## Search over strain along [001] under uniaxial stress for the minimum direct gap of FeS2 (Pnnm)

The question was at which strain along [001] under uniaxial stress the minimum direct gap of FeS2 (Pnnm) reached 1.398 eV, within 0.004 eV. It was answered with PBE calculations in GPAW 26.7.0. Before these calculations, all structures had been relaxed with LDA. Runs were available for -1.6, -0.8, 0, +0.8 and +1.6 %, and only for these.

The run at 0 % came first and yielded 1.359 eV. The first value fell short of the target, and a second run at -0.8 % was needed to find the direction. It gave 1.336 eV. Taking a straight line through the previous two runs, the target lay at about +1.36 %. +1.6 % was the nearest setting available and gave 1.398 eV. With this the target of 1.398 eV was met within the tolerance, and the search stopped.